Finding a target Young's modulus among crystals of space group Cmmm that contain aluminium

Here we have 16 crystals of space group Cmmm that contain aluminium. We want one whose Young's modulus is 69.4 GPa, give or take 10.0 GPa. The runs use PET-OMat-S in UPET, one candidate at a time. Earlier calculations give the formation energy of each candidate. The table below lists them.

| candidate | formation energy (eV/atom) |
|---|---|
| Sc3AlN4 | -1.7139 |
| Al6CuPt3Rh2 | -0.8780 |
| YAl3N4 | -1.1669 |
| CaEuAl8 | -0.2468 |
| NbAl2Ru3 | -0.6069 |
| Al4CuAg | 0.0784 |
| Y2AlGaPd8 | -0.8050 |
| Y2AlGaPt8 | -0.9283 |
| TiTa4Al18W | -0.3044 |
| AlFeCo2 | -0.3372 |
| Al2CoNi | -0.6169 |
| AlIn3Au2 | -0.2615 |
| Al3Ga | 0.0254 |
| Al3Pt5 | -0.9147 |
| MgAl3 | 0.0207 |
| Al2GaPtRu2 | -0.7094 |

Earlier results hold a useful hint for crystals of space group Cmmm that contain aluminium. Those with a higher formation energy tend to have a lower Young's modulus. So the formation energy guides the search.

Our first choice is Al2CoNi. The calculated Young's modulus is 174.1 GPa. Too high. We need a higher formation energy, so we take Al3Ga (0.0254 eV/atom). It gives 43.1 GPa. The straight line through the last two results reaches the target at a formation energy of about -0.1036 eV/atom, and MgAl3 (0.0207 eV/atom) is closest among those left. It gives 71.0 GPa. This crystal meets the target of 69.4 GPa. The search ends after three runs.